Sought is the pressure that brings the mean nearest-neighbour distance of SrSnO3 (cubic perovskite) to 2.1730 Å, to within 0.0020 Å, as calculated with PBEsol in GPAW 26.7.0. Only the following settings are available: 0, 2.5, 5 and 10 GPa.

A first calculation at 0 GPa yields 2.1956 Å. So far the result is too high, and pressure usually brings the atoms closer together. This points to 2.5 GPa as the next setting. It gives 2.1845 Å.

Drawing a straight line through the last two results puts the target at about 5.1 GPa, so 5 GPa is run next and gives 2.1742 Å. That result is close enough to the target of 2.1730 Å, and the search stops after three runs.